The task is to find, among 11 crystals that contain mercury, one with a bulk modulus of 56 GPa ± 1 GPa. Candidates are calculated one after another with PET-MAD-S 1.6+D3(BJ) in UPET. The following values of volume per atom come from earlier calculations on the candidates.

| candidate | structure | volume per atom (Å³) |
|---|---|---|
| Zn3HgSe2S2 | Pmm2 | 22.295 |
| Hg2TeSe | R3m | 32.046 |
| HgTe | zinc blende | 34.883 |
| HgS | zinc blende | 25.713 |
| AlAgHg2Te4 | I-42m | 32.468 |
| GaInHgTe4 | Ama2 | 33.474 |
| Mg5Hg2Te6Se | Imm2 | 32.441 |
| LiHgP | half-Heusler | 18.544 |
| Hg2SeS | P-4m2 | 27.451 |
| Zn2BeHg3Te6 | Cm | 30.281 |
| HgSe | zinc blende | 29.282 |

The choice of candidates is guided by a trend seen in earlier results for crystals that contain mercury: where the volume per atom is larger, the bulk modulus is mostly lower.

Candidate 1 is LiHgP, giving 60 GPa. Since the value is too high, the next crystal should have a larger volume per atom. The choice is Zn3HgSe2S2, at 22.295 Å³, and it yields 66 GPa. With Zn3HgSe2S2 the value moved away from the target, contrary to the rule of thumb. The volume per atom evidently does not decide everything, and the search goes on. Because the last result exceeds the target, Hg2SeS is taken next for its larger volume per atom of 27.451 Å³. Its result is 53 GPa. From the last two points, a straight line suggests a volume per atom of about 26.261 Å³. Among those left, HgS is closest at 25.713 Å³. Its result is 57 GPa. That is within the tolerance, so this is the crystal the search was meant to find.